**Searching crystals of space group C2/m that contain germanium for a wanted volume per atom**

Which of these 9 crystals of space group C2/m that contain germanium has a volume per atom of 14.557 Å³, within 0.500 Å³? I calculated the volume per atom one candidate at a time with PBEsol in Quantum ESPRESSO.

Here is the known mean atomic mass for every candidate:

| candidate | mean atomic mass (u) |
|---|---|
| Ge3Te2Se | 92.0 |
| Ge3SnO8 | 38.7 |
| Ge6TeSe5 | 79.9 |
| ZrSi4GeN8 | 27.7 |
| W3Si4Ge2 | 89.9 |
| Ta6WGe7 | 127.0 |
| Ti2SiGe | 49.1 |
| Al8Ge3C3 | 33.6 |
| Zr2TiGeO8 | 35.9 |

Guide for the choice: in earlier results for crystals of space group C2/m that contain germanium, those with a higher mean atomic mass mostly also have a larger volume per atom.

Starting with Ge6TeSe5, the calculated volume per atom is 22.192 Å³. The result is above the target, so the next candidate should have a lower mean atomic mass. ZrSi4GeN8 has 27.7 u and comes out at 9.504 Å³. A linear estimate from the two most recent results suggests a mean atomic mass of approximately 48.5 u. The nearest remaining candidate is Ti2SiGe, with 49.1 u, which yields 14.883 Å³. This result fits, so this crystal is the answer and the search ends.